Calculations with PBE in SIESTA determine the biaxial strain in the (0001) plane that brings the volume per atom of GaAlAs2 (P3m1) to 23.7 Å³ within 0.1 Å³. The available settings are limited to -2.4, -1.6, -0.8 and 0 %.

At -1.6 % the value is 23.4 Å³. Current value: too low. Because stretching a crystal usually gives it more volume, the search moves to 0 % and obtains 24.0 Å³. A straight line through the last two runs reaches the target at about -0.80 %. The nearest available setting, -0.8 %, gives 23.7 Å³. The search is complete after three runs, as this result lies within tolerance.